Among 11 crystals of space group Pmc2_1, we seek one with a transverse speed of sound of 2.81 km/s to within 0.08 km/s, calculating the transverse speed of sound with PBEsol in VASP for one candidate at a time. For each candidate, the mean atomic mass is available in advance and is shown below.

| candidate | mean atomic mass (u) |
|---|---|
| NiRuSi2 | 54.0 |
| PtIrSi2 | 110.9 |
| NiPtSiGe | 88.6 |
| AlBAsN | 31.7 |
| SrCaH4 | 22.0 |
| Na2SrCdSb2 | 81.6 |
| Zn2TeSe | 84.3 |
| CoPtSi2 | 77.5 |
| GaInN2 | 53.1 |
| MgZnO2 | 30.4 |
| B2PN | 16.7 |

Earlier results for crystals of space group Pmc2_1 indicate that those with a higher mean atomic mass mostly have a lower transverse speed of sound, and this trend guides the choice of candidates.

1. GaInN2 is calculated first and gives 3.36 km/s.
2. With the value too high, a higher mean atomic mass is sought, and NiRuSi2 (54.0 u) is selected. It returns 4.03 km/s.
3. Contrary to expectation, NiRuSi2 takes the result further from the target. The mean atomic mass is thus not all that matters, and the search proceeds. With the value too high, a higher mean atomic mass is sought, and CoPtSi2 (77.5 u) is selected. It returns 3.19 km/s.
4. From a linear estimate through the last two points, the target should lie at a mean atomic mass of approximately 88.1 u. We therefore calculate NiPtSiGe (88.6 u), the nearest remaining candidate, obtaining 2.75 km/s.

This crystal thus satisfies the target, and the search ends after four runs in total.